The target was an ionisation energy of 5.61 eV, within 0.07 eV, among 8 films with (11-20) faces. Calculations used HSE06 in VASP 6.6.1, one candidate at a time. All structures were taken from prior relaxations with PBEsol. The table below records the band gap of each candidate, taken from earlier calculations.

| candidate | crystal structure | film | band gap (eV) |
|---|---|---|---|
| Cd2SeS(11-20) | P3m1 | 10.5 Å | 2.5 |
| GaInAs2(11-20) | R3m | 4.2 Å | 2.3 |
| BN(11-20) | wurtzite | 6.4 Å | 5.0 |
| Ga4InP5(11-20) | R3m | 3.9 Å | 2.5 |
| Pb2SeS(11-20) | P3m1 | 4.2 Å | 1.9 |
| YScIn2N4(11-20) | – | 7 Å, Y at the surface | 2.1 |
| Ge2SnS3(11-20) | P3m1 | 5.8 Å | 0.8 |
| YScAlN3(11-20) | P3m1 | 4.8 Å | 1.5 |

For films with (11-20) faces, earlier results indicated that the ionisation energy was mostly higher when the band gap was larger. Candidates were picked on that basis.

1. First, Cd2SeS(11-20) was calculated. Its ionisation energy came out as 6.46 eV.
2. The result lay above the target. The next candidate, Pb2SeS(11-20), had a smaller band gap (1.9 eV) and gave 5.13 eV.
3. Linear estimate of the band gap at the target: about 2.1 eV. Nearest remaining candidate: YScIn2N4(11-20) (2.1 eV). Result: 4.79 eV.
4. For YScIn2N4(11-20), the value went the wrong way despite the rule of thumb. The band gap alone did not decide the outcome, and the search went on. Since the value fell short of the target, GaInAs2(11-20) was chosen for its larger band gap of 2.3 eV. Its result was 5.57 eV.

This was the crystal sought, and the search for 5.61 eV ended after four runs.